### Searching crystals that contain tin for a given elastic constant C11

To find which of 10 crystals that contain tin reaches an elastic constant C11 of 235.13 GPa (within 7.00 GPa), I calculated candidates one after the other using PET-OMat-S in UPET.

Earlier calculations already give the volume per atom of every candidate, listed below.

| candidate | structure | volume per atom (Å³) |
|---|---|---|
| Si4Ge5Sn | R3m | 23.4 |
| Y2ZnSnS6 | P-6m2 | 24.3 |
| Hg2SnTe2Se | P-3m1 | 28.7 |
| VSnN2 | R-3m | 12.3 |
| La6AlSn | P4/mmm | 31.5 |
| SrSnBi2O6 | Fm-3m | 16.7 |
| LiSnBi | half-Heusler | 32.4 |
| Si2Ge3Sn2C | R3m | 22.6 |
| Co7Au2Sn3 | P3m1 | 14.8 |
| SnPb2S3 | P-3m1 | 26.3 |

To choose, I relied on what earlier results show for crystals that contain tin: where the volume per atom is larger, the elastic constant C11 is mostly lower.

Starting with Si4Ge5Sn, I got an elastic constant C11 of 126.43 GPa. Since the result was too low, I moved to a crystal with a smaller volume per atom, Co7Au2Sn3 (14.8 Å³), and got 205.07 GPa. That is too low, so the next candidate needed a smaller volume per atom: VSnN2, with 12.3 Å³. It gave 317.68 GPa. Unfortunately, the search ended without finding it. What the results and the search rule point to is a volume per atom between 12.3 Å³ and 14.8 Å³, and there is no untested candidate left in that range. The closest value was that of Co7Au2Sn3, at 205.07 GPa.